# Adjustment of the share of B replaced by Al to reach a chosen lattice parameter a for BN (P-6m2)

Target: a lattice parameter a of 3.04 Å for BN (P-6m2), within 0.03 Å. The setting varied is share of B replaced by Al, and each run is carried out with rVV10 in Quantum ESPRESSO 7.5. Calculations can be carried out only at 0, 16.7, 50, 83.3 and 100 %, so any answer is restricted to these settings.

At 16.7 %, the initial run yields 2.63 Å. The result falls short of the target. To establish the direction, a further run is made at 50 %, returning 2.84 Å.

A straight line through the last two runs reaches the target at about 82 %. The nearest available setting is 83.3 %, which gives 3.05 Å. That is within the tolerance of the target value, and no further runs are needed.